## Search of crystals that contain zirconium by formation energy

Among 12 crystals that contain zirconium, which one has a formation energy of -1.433 eV/atom, within 0.100 eV/atom? Calculations with r2SCAN in VASP 6.6.1 check one candidate at a time. Earlier calculations provide the mean nearest-neighbour distance. The table shows it for each candidate.

```
candidate    structure  mean nearest-neighbour distance (Å)
Zr2TiMoSi4          Pm                               2.5260
ZrHf2Ti2O10        R3m                               2.1059
ZrHfSn2O8           Pm                               2.0374
ZrTa6C7           C2/m                               2.2266
ZrHf2CN            R3m                               2.2349
ZrSi3Ge2C2        Cmm2                               2.0606
Zr2GeO6           C222                               1.8441
ZrV2N3          I4/mmm                               2.0244
ScZrAl            P3m1                               2.8625
ZrHf2Ge2O10        R3m                               2.0848
ZrSiO4        P2_12_12                               1.8097
Zr6AlSn           Pm-3                               2.8469
```

The rule for crystals that contain zirconium is simple. A larger mean nearest-neighbour distance mostly comes with a higher formation energy. So mean nearest-neighbour distance guides the search.

First candidate: ZrSiO4. Result: -3.123 eV/atom. The value is too low. A larger mean nearest-neighbour distance should help, so we try ZrHf2CN (2.2349 Å). It gives -1.242 eV/atom. From the last two results, a straight line points to a mean nearest-neighbour distance near 2.1917 Å. ZrTa6C7 is nearest among the rest, at 2.2266 Å. It gives -0.786 eV/atom. ZrTa6C7 went the wrong way, against the rule of thumb. The mean nearest-neighbour distance alone does not decide the result. We continue. Since the value is too high, the next candidate has a smaller mean nearest-neighbour distance: ZrSi3Ge2C2 with 2.0606 Å, giving 0.128 eV/atom. The result for ZrSi3Ge2C2 moved away from the target. This goes against the rule of thumb. So the mean nearest-neighbour distance is not all that counts. The search goes on. Since the value exceeded the target, the next candidate was ZrV2N3, with a smaller mean nearest-neighbour distance of 2.0244 Å. Its result was -1.367 eV/atom. The result meets -1.433 eV/atom. This is the crystal we sought, found after five runs.